# Screening crystals that contain caesium by minimum direct gap

We searched 11 crystals that contain caesium for a minimum direct gap of 6.18 eV (tolerance 0.20 eV), calculating one candidate after another with HSE06@PBE in GPAW 26.7.0. Relaxation of the structures had been done with PBE ahead of these runs. The table lists the known mean atomic mass of every candidate.

| candidate | mean atomic mass (u) |
|---|---|
| CsGaF4 (I-4m2) | 46.44 |
| Cs3HBr2 (P-6m2) | 93.26 |
| CsLiWO4 (I-4) | 55.38 |
| Cs2ZnSnBr6 (I4/m) | 92.93 |
| Cs2O (R-3m) | 93.94 |
| Cs4TaBiF12 (P-3m1) | 63.86 |
| CsSnPbBr5 (Fmmm) | 107.29 |
| Cs2NaBiF6 (Fm-3m) | 61.18 |
| Cs2ZrCl6 (Fm-3m) | 63.30 |
| CsSnI3 (cubic perovskite) | 126.46 |
| CsSnBr3 (cubic perovskite) | 98.27 |

For crystals that contain caesium, earlier results show that a higher mean atomic mass mostly goes with a smaller minimum direct gap. The choice of candidate follows this.

We began with Cs4TaBiF12, which gives 4.67 eV. Since the value falls short, we chose CsGaF4, with a lower mean atomic mass of 46.44 u, and obtained 7.86 eV. A straight line through the last two results puts the target at a mean atomic mass of about 55.61 u. Of those left, CsLiWO4 comes nearest (55.38 u), and it gives 6.18 eV. So this is the one, and the search is complete after three runs.